### Effective electron mass across crystals of space group C222_1: finding a suitable candidate

Among 11 crystals of space group C222_1, we want the one whose effective electron mass lies within 0.03 mₑ of 1.09 mₑ. We calculate the effective electron mass for one candidate at a time with PBEsol, using GPAW 26.7.0.

Earlier calculations give the following values of minimum direct gap for the candidates:

```
candidate   minimum direct gap (eV)
NaLiGa2Se4                    1.919
K4ZnSb2                       1.022
SiCO4                         6.398
Na2ZnSiO4                     3.325
Sc3TaO7                       3.510
TaAl3O7                       2.967
K4ZnP2                        1.186
Y3TaO7                        3.756
SnSiO4                        3.021
Na2ZnSnO4                     1.739
Na2ZnPbO4                     0.871
```

For crystals of space group C222_1, previous results indicate that the effective electron mass mostly rises with the minimum direct gap: a larger minimum direct gap tends to mean a larger effective electron mass. The choice of candidate follows this trend. Run 1: K4ZnSb2, giving 0.19 mₑ. To bring the value up toward the target, we try a larger minimum direct gap. Y3TaO7, at 3.756 eV, gives 1.11 mₑ. That result is within the tolerance, so this crystal is the one sought.